**Dependence of the longitudinal speed of sound of ScAu (CsCl type) on share of Au replaced by Pt**

A series of PBEsol calculations with VASP 6.6.1 was used to identify the share of Au replaced by Pt at which the longitudinal speed of sound of ScAu (CsCl type) comes to 4.03 km/s, within 0.01 km/s. Calculations are available only at the following settings: 0, 33.3, 66.7 and 100 %.

The search started at 33.3 % with a result of 4.11 km/s. This lies above the target. A second run at 0 %, needed to determine the direction of change, yields 4.03 km/s. With the target of 4.03 km/s reproduced within the tolerance, the search is complete.